Which of 12 crystals of four elements has a minimum direct gap of 7.5 eV, give or take 0.2 eV? To answer this, we calculate the minimum direct gap of one candidate after another, using GLLB-SC in GPAW. The crystal structures used here had been relaxed beforehand with r2SCAN. We can use the mean atomic mass, which is already known for all candidates, and which the table below lists.

```
candidate	mean atomic mass (u)
Mg8TeSe3S4 (P3m1)	42.9
Cd3TeSeS (Imm2)	96.0
CaZnSi2O6 (C2/c)	25.8
Zn2GeSnO6 (R3)	41.8
Ba2TiSnO6 (Fm-3m)	53.7
ZrIn2PbO6 (R32)	62.4
ZnCdSi2O6 (R3)	33.0
ZnCd2HgTe4 (Pm)	125.1
HfSnPb2O6 (Pmm2)	80.8
VCu3Se2S2 (Cmm2)	58.0
Zn4TeSeS2 (P3m1)	66.5
Rb2IBrO6 (R3m)	47.4
```

We can guide the search with a trend seen in earlier results for crystals of four elements: where the mean atomic mass is higher, the minimum direct gap is mostly smaller.

The first candidate is VCu3Se2S2, and the calculation gives 1.9 eV. The result lies below the target. Following the rule of thumb, we pick a crystal whose mean atomic mass is lower, namely ZnCdSi2O6 (33.0 u), and obtain 5.4 eV. Because the value is below the target, we look for a lower mean atomic mass and take CaZnSi2O6 (25.8 u). Its result is 7.4 eV. That makes this crystal the one sought, and no further candidates need to be checked.